I am looking for the strain along [1-100] under uniaxial stress at which the mean nearest-neighbour distance of ScZnInO4 (R3m) comes to 2.0437 Å (within 0.0003 Å), using MACE-MPA-0+D3(BJ) in MACE. Runs are possible only at -3, -1.5, 0, +1.5 and +3 %, so the answer has to come from these settings.

My first calculation was at 0 %. The result is 2.0427 Å. The value so far was too low. Since stretching a crystal usually moves its atoms apart, I moved to +3 %, on the side this points to, and obtained 2.0439 Å. With that, the target of 2.0437 Å is met within the tolerance, after two runs in total. The runs, interpolated, give about +2.50 % as the setting for exactly 2.0437 Å.